The aim of this search is to find the pressure at which the volume per atom of Cr2SI2O (Pmm2) reaches 22.754 Å³, within 0.100 Å³. The question is answered with r2SCAN+rVV10 calculations in VASP. The calculations are possible at the settings 0, 1, 2 and 3 GPa and at no others.

At 0 GPa, the first run gives a value of 23.204 Å³. So far the value is too high. Since pressure lowers the volume per atom, the next setting should lie on the side that corrects this, and 1 GPa was chosen. It gave 22.498 Å³. The closest result is that of 1 GPa, with 22.498 Å³. It belongs to one of the two neighbouring settings 0 GPa and 1 GPa, whose results enclose the target of 22.754 Å³ without either falling within the tolerance. A straight line between them reaches the target at about 0.6 GPa.